Which of the crystals that contain bismuth has the maximum zone-centre phonon frequency without LO shift we want?

There are 14 crystals that contain bismuth to choose from, and the target is a maximum zone-centre phonon frequency without LO shift of 134.60 cm⁻¹, within 20.00 cm⁻¹. Each candidate gets its own r2SCAN+D3(BJ) calculation in the unnamed code. The mean atomic mass of every candidate is already known and is listed below.

```
candidate,mean atomic mass (u)
Bi2TeS2 (R-3m),122
MgCuBi (half-Heusler),99
BiI (C2/m),168
Bi4TeSe5 (Cm),136
Bi2Sb2S3 (R-3m),108
BiCl (C2/m),122
MgHgBi (half-Heusler),145
BiTeBr (P6_3mc),139
BaBiAsO6 (P312),57
KHf2BiO6 (C2/m),70
BiSbTe3 (P2/m),143
BiS2 (C2/m),91
BiTeS2 (C2),100
BiSBr (Pnma),107
```

For crystals that contain bismuth, earlier calculations suggest that the maximum zone-centre phonon frequency without LO shift is mostly lower when the mean atomic mass is higher. The choice of candidates follows that trend.

A calculation for Bi2Sb2S3 opens the search and yields 250.79 cm⁻¹. Above the target, then. Next in line is Bi2TeS2, chosen for its higher mean atomic mass of 122 u, and it gives 243.83 cm⁻¹. Since the value is above the target, BiTeBr follows, its mean atomic mass of 139 u being higher. It returns 167.54 cm⁻¹. The last two points suggest, along a straight line, a mean atomic mass near 146 u. Among those left, MgHgBi is closest at 145 u, and its result is 128.65 cm⁻¹. That matches the target of 134.60 cm⁻¹, so this crystal is the one sought.